Locating the biaxial strain in the (11-20) plane at which GaIn4As3P2 (R3m) attains a given volume per atom

Using MACE 0.3.16 with MACE-MPA-0, we determine the biaxial strain in the (11-20) plane at which the volume per atom of GaIn4As3P2 (R3m) comes to 27.744 Å³, allowing a tolerance of 0.030 Å³. Runs are limited to -0.5, 0, +0.5 and +1 %, and no intermediate settings are available.

Starting at 0 %, we obtain 27.386 Å³. So far the value is too low. It is known that stretching a crystal usually gives it more volume. The search therefore moves to +0.5 %, which gives 27.553 Å³. From the last two runs, a linear estimate puts the target at roughly +1.07 %. The run at +1 %, the nearest available setting, gives 27.724 Å³. This agrees with the target of 27.744 Å³ within the tolerance, and the search ends after three runs.